Our task is to find, among 13 films that contain silicon, a crystal whose work function is 3.20 eV, within 0.07 eV. Each candidate is calculated in turn with PBE, using GPAW 26.7.0.

The mean nearest-neighbour distance of each candidate is known from earlier calculations and is listed below.

| candidate | crystal structure | film | mean nearest-neighbour distance (Å) |
|---|---|---|---|
| TiSi(010) | Pnma | 5.5 Å | 2.4538 |
| WSi2(001) | I4/mmm | 11.8 Å | 2.5776 |
| CaAlSi(11-20) | P-6m2 | 6.3 Å | 2.6765 |
| SrZnPdSi2(100) | I-4m2 | 8.5 Å | 2.5998 |
| ScVSi4(110) | F222 | 6.3 Å | 2.4649 |
| WMoSi3Ge(010) | Amm2 | 9.2 Å | 2.5477 |
| Si2PbC3(100) | Imm2 | 8.2 Å | 1.9128 |
| Si2Ge2SnC(010) | Imm2 | 7.8 Å | 2.2387 |
| PtSi(100) | Pnma | 11.3 Å | 2.4133 |
| HfPdSi(010) | Pnma | 5.8 Å | 2.5535 |
| BaSi2(11-20) | CdI2 type | 8.2 Å | 2.7649 |
| PtRuSiGe(100) | P2_1 | 9.6 Å | 2.4988 |
| SiGePbC(11-20) | R3m | 7.7 Å | 2.0630 |

A useful guide comes from earlier results for films that contain silicon. Those with a larger mean nearest-neighbour distance mostly have a smaller work function, so we pick candidates with this in mind.

1. The search opens with PtRuSiGe(100). Its work function is 4.58 eV.
2. The value lies above the target. Moving to a larger mean nearest-neighbour distance, we calculate BaSi2(11-20), whose mean nearest-neighbour distance is 2.7649 Å, and get 3.10 eV.
3. Joining the last two results by a straight line, we expect the target at a mean nearest-neighbour distance near 2.7469 Å. The closest remaining candidate is CaAlSi(11-20) (2.6765 Å), which gives 4.00 eV.

The search stops here without finding the crystal. The rule we followed, together with what we have computed, points to a mean nearest-neighbour distance between 2.6765 Å and 2.7649 Å, but no candidate left to try has a value there. Of the crystals examined, BaSi2(11-20) came nearest, with 3.10 eV.